### Pressure as a control on the density of GaAl3N4 (P-43m)

For GaAl3N4 (P-43m), we search for the pressure that yields a density of 4.23 g/cm³ within 0.04 g/cm³, running PET-OMat-S calculations in UPET. Runs are available at 0, 5, 10 and 20 GPa and at no other settings.

At 10 GPa, the first calculation yields 4.12 g/cm³.
The search now has a value that is too low. Because pressure raises the density, it turns to 20 GPa, and this run produces 4.30 g/cm³.
The neighbouring settings 10 GPa and 20 GPa give results on either side of 4.23 g/cm³, but neither falls within the tolerance. The closer of the two is 20 GPa, with 4.30 g/cm³. A straight line between the two results reaches the target at about 16.1 GPa.